Finding the share of Si replaced by Ge that gives Si (diamond) a chosen mean nearest-neighbour distance

The target is a mean nearest-neighbour distance of 2.4856 Å for Si (diamond), with a tolerance of 0.0060 Å. We vary the share of Si replaced by Ge and calculate each setting with SevenNet-l3i5 in SevenNet. We can run the calculation at 0, 25, 62.5, 75 and 100 %, and at no other setting.

At 75 %, the first calculation gives 2.4406 Å. Too low so far. We need a second point to see the trend, and a run at 100 % gives 2.4895 Å. This is within the tolerance, so the search ends here.